Finding the pressure that gives Ta2O5 (C2/c) a chosen band gap

r2SCAN calculations in VASP are used to find the pressure at which the band gap of Ta2O5 (C2/c) equals 3.696 eV to within 0.007 eV. Runs are available at 0, 2, 4 and 6 GPa and at no other settings.

We begin at 0 GPa and obtain 3.605 eV. With the starting setting at the edge of what is available and its result below the target, the search can only proceed in one direction. It moves to 2 GPa, where the calculation returns 3.656 eV. Fitting a straight line through the last two runs, we expect the target near 3.6 GPa. The closest setting available is 4 GPa, and there the result is 3.700 eV. That is within the tolerance, and the search stops here, after three runs in total.

The following table gathers the runs described above, kept in the order in which they were done.

| pressure (GPa) | band gap (eV) |
|---|---|
| 0 | 3.605 |
| 2 | 3.656 |
| 4 | 3.700 |